# Selecting one of the crystals that contain gallium by its effective electron mass

A crystal with an effective electron mass of 0.078 mₑ, within 0.009 mₑ, is sought among 11 crystals that contain gallium. One candidate at a time is calculated with PBE+D3 in CP2K 2026.2. Before these calculations, the structures were relaxed with PBE.

The minimum direct gap of each candidate is known from earlier calculations. The values are listed below.

```
candidate,structure,minimum direct gap (eV)
Al3GaO6,R3,4.6
Al6GaAs6N,Imm2,1.0
AlGa3O6,Cm,2.5
AlGaO3,R-3c,2.8
AlGa4In3P8,Pm,1.0
AlGa5N6,Cm,2.0
AlGa2SbP2,I-4m2,0.5
Al3GaIn2As6,Cm,0.5
Al3Ga2InN6,Cm,2.0
GaInS3,Cm,0.9
GaB4P5,Cm,0.6
```

Earlier results for crystals that contain gallium show that those with a larger minimum direct gap mostly have a larger effective electron mass. This guides the choice among the candidates.

The search starts with Al6GaAs6N, which gives 0.110 mₑ.

Too high a result calls for a smaller minimum direct gap. The candidate GaB4P5, at 0.6 eV, gives 0.304 mₑ.

Contrary to the expected trend, GaB4P5 lies further from the target. The minimum direct gap alone does not decide the outcome. Since the value is too high, AlGa2SbP2 is taken next for its smaller minimum direct gap of 0.5 eV. The result is 0.080 mₑ.

The result agrees with the target of 0.078 mₑ within the tolerance. This crystal is the one looked for.